Adjusting the shear strain between [001] and [010] to reach a set mean nearest-neighbour distance in TaNb5AsP5 (Cm)

Using PET-MAD-S 1.6 in UPET, we determined the shear strain between [001] and [010] required for the mean nearest-neighbour distance of TaNb5AsP5 (Cm) to equal 2.5325 Å within 0.0010 Å. Runs are available at 0, +0.75, +1.5 and +2.25 % and at no other settings.

An initial calculation at 0 % returned 2.5405 Å. An extreme setting was used for the first run, and its value exceeded the target. The remaining candidates therefore all lay to one side of it. Moving to +1.5 % gave 2.5291 Å. A linear estimate based on the last two runs places the target near +1.05 %. We therefore calculated at +0.75 %, the closest available setting, and obtained 2.5351 Å. No setting met the tolerance. The target of 2.5325 Å lies between the results for +0.75 % and +1.5 %, which are neighbouring settings, but neither result is close enough. The nearer of the two is +0.75 %, with 2.5351 Å, and linear interpolation between them places the target at about +1.07 %.